This entry records a search for the biaxial strain in the (111) plane that brings the mean nearest-neighbour distance of RbCl (CsCl type) to 3.37 Å, with a tolerance of 0.01 Å. Each run uses PBE in Quantum ESPRESSO. The settings open to calculation are limited to 0, +1, +2 and +3 %.

A first run at 0 % yields 3.46 Å. With the first result too high at an end of the range, only one side of the settings was left to try. Setting +1 % came next and yielded 3.43 Å. A linear estimate from the last two runs puts the target at roughly +3.0 %. The closest setting available is +3 %, and it gives 3.37 Å. This lies within the tolerance, so the search ends here.

The table below gives every run, in chronological order.

| strain (%) | mean nearest-neighbour distance (Å) |
|---|---|
| 0 | 3.46 |
| 1 | 3.43 |
| 3 | 3.37 |